The target is a mean nearest-neighbour distance of 2.0726 Å for Ti5C2N3 (R-3m), with an accepted deviation of 0.0010 Å. The required biaxial strain in the (0001) plane is found from a series of GFN1-xTB calculations in tblite. Calculations can be performed only at -2, -1, 0, +1 and +2 %.

The first run is made at 0 % and gives 2.0764 Å. So far the result is too high. It is known that stretching a crystal usually moves its atoms apart. The search is therefore moved to −1 %, and 2.0692 Å is obtained. The target of 2.0726 Å is bracketed by the results for −1 % and 0 %, two adjacent settings, and no further setting can be tried. Since neither result is within the tolerance, the search is ended without a match. The closest result, 2.0692 Å, belongs to −1 %. Interpolating linearly gives about −0.5 % for the target.